**Search of crystals of three elements for a specified value of longitudinal speed of sound**

Among 8 crystals of three elements, which one has a longitudinal speed of sound of 5.605 km/s, to within 0.100 km/s? Candidates are calculated one after the other with PET-OMat-S in UPET 0.3.1.

For all candidates, the mean atomic mass is available in advance. The values are as follows.

\begin{tabular}{lr}
\hline
candidate & mean atomic mass (u) \\
\hline
MnSiO4 (Cmmm) & 24.5 \\
Pt2WMo (P4/mmm) & 167.5 \\
ScWC2 (P6\_3/mmc) & 63.2 \\
CoNi2Ru (R-3m) & 69.3 \\
Si2PbC3 (P6\_3mc) & 49.9 \\
Co2IrRu (C2/m) & 102.8 \\
MgZn3Te4 (P-43m) & 91.4 \\
Cu5Au3Sn8 (Pm) & 116.1 \\
\hline
\end{tabular}

Among crystals of three elements, a higher mean atomic mass has mostly been found together with a lower longitudinal speed of sound in earlier results, and the search is directed accordingly. Starting with ScWC2, the result obtained is 6.856 km/s. This is too high, so a crystal with a higher mean atomic mass is chosen next: MgZn3Te4, with a mean atomic mass of 91.4 u. It gives 3.616 km/s. The straight line through the two latest results reaches the target at a mean atomic mass near 74.1 u. CoNi2Ru, whose mean atomic mass of 69.3 u is the closest among those left, gives 6.010 km/s. No candidate remains to be evaluated within the expected interval. The results obtained and the selection rule place the mean atomic mass of the wanted crystal between 69.3 u and 91.4 u, and no untried candidate lies there. The nearest value found was 6.010 km/s, for CoNi2Ru.